Strain normal to the plane of ZrPCl (P3m1) as a function of biaxial strain in the (0001) plane

The question addressed is at which biaxial strain in the (0001) plane the strain normal to the plane of ZrPCl (P3m1) comes to 0.7 %, within 0.1 %. It is answered with PBE+D3(BJ) calculations in GPAW. Runs are possible only at the following settings: -1.6, -0.8, +0.8 and +1.6 %.

At +1.6 %, a value of -0.7 % is obtained in the first run.

Because a crystal that is stretched in a plane usually gets thinner across it, and the value so far is too low, the search was moved to -0.8 %. A value of 0.3 % was found.

A straight-line estimate through the last two points gives about -1.76 %. The nearest available setting is -1.6 %, and it yields 0.7 %.

The target of 0.7 % is thereby met within the tolerance. No further runs are needed.